We want to find the strain along [0001] under uniaxial stress at which AlN (P6_3/mmc) has a density of 3.56 g/cm³, give or take 0.01 g/cm³. To get there, we run MACE-MPA-0+D3(BJ) in MACE 0.3.16. Keep in mind that the choices are -2.4, -1.2, 0, +1.2 and +2.4 %. We can't do a run at any other setting.

Our first run is at 0 %, and it comes out at 3.52 g/cm³. We know that stretching a crystal usually lowers its density. With the current value too low, the sensible next step is -1.2 %, and that gives 3.54 g/cm³.

A straight line through the last two runs hits the target at about -2.4 %. The nearest setting we can use is -2.4 %, which gives 3.57 g/cm³. This result meets the target within the tolerance, and with three runs made, we're finished.